This section follows a search for the strain along [001] under uniaxial stress at which the volume per atom of Zr2HfO6 (C2) equals 25.224 Å³ within 0.006 Å³, using PBE in SIESTA 5.4.2. Runs exist for -3, -2, -1 and 0 % and for no other settings, so the question has to be answered on this grid.

Our first run is at -1 %. It gives 25.260 Å³.

As stretching a crystal usually gives it more volume, and the present value is too high, the search moves towards -2 %. With this setting we obtain 25.223 Å³.

Since this lies within the tolerance, no further runs are needed. In total the search took two runs.

By interpolation between the runs, exactly 25.224 Å³ corresponds to about -1.97 %.